# Biaxial strain in the (001) plane needed for a chosen strain normal to the plane in Mo (bcc)

The question is which biaxial strain in the (001) plane gives Mo (bcc) a strain normal to the plane of -0.5 %, within 0.1 %. It was answered by calculations with PET-OMat-S in UPET. Calculations are available only at the following settings: -1.6, -0.8, +0.8 and +1.6 %.

A first calculation at +1.6 % yields -1.1 %.

The value so far is too low. Since a crystal that is stretched in a plane usually gets thinner across it, the next setting to try is -0.8 %, which gives 0.6 %.

From the last two runs, a linear estimate places the target at about +0.75 %. At +0.8 %, the closest available setting, the result is -0.5 %.

This is within the tolerance of the target, so the search stops here after three runs.